Dependence of the isotopically pure lattice thermal conductivity at 300 K of Sr2ZnN2 (I4/mmm) on biaxial strain in the (001) plane

The question addressed was at what biaxial strain in the (001) plane the isotopically pure lattice thermal conductivity at 300 K of Sr2ZnN2 (I4/mmm) would be 5.12 W/(m K), with a tolerance of 0.08 W/(m K). It was answered by a series of PET-MAD-S 1.6 calculations in UPET 0.3.1. No settings other than 0, +0.75, +1.5 and +2.25 % could be used for the runs.

The search began at +1.5 %, where the result was 4.55 W/(m K). The result fell short of the target. With only one run, the direction of change was not yet known, so a further run was made at +2.25 %, which gave 4.07 W/(m K). A linear estimate from the last two runs placed the target near +0.61 %. The run was made at the closest available setting, +0.75 %, and gave 5.10 W/(m K). The value was within the tolerance, so the search concluded after three runs.